Finding the right pressure for the density of ReMo3S8 (P-6m2)

The question was at which pressure the density of ReMo3S8 (P-6m2) reaches 5.98 g/cm³, to within 0.01 g/cm³. I've tried to answer it with PBE+D3(BJ) calculations in GPAW. Bear in mind that the only settings available for runs are 0, 0.5, 1, 1.5 and 2 GPa.

A first calculation at 0 GPa came out at 5.91 g/cm³. Because pressure raises the density, a value that is too low tells you which side of the range to search. I therefore went to 0.5 GPa and got 5.96 g/cm³.

Still short of the target, though heading the right way, so I pushed on to 1 GPa and got 6.02 g/cm³. So the search ends without a match. The target, 5.98 g/cm³, falls between the results for the neighbouring settings 0.5 GPa and 1 GPa, and neither is within the tolerance. The closest result is 5.96 g/cm³, for 0.5 GPa. On a straight line between the two, the target would be met at about 0.67 GPa.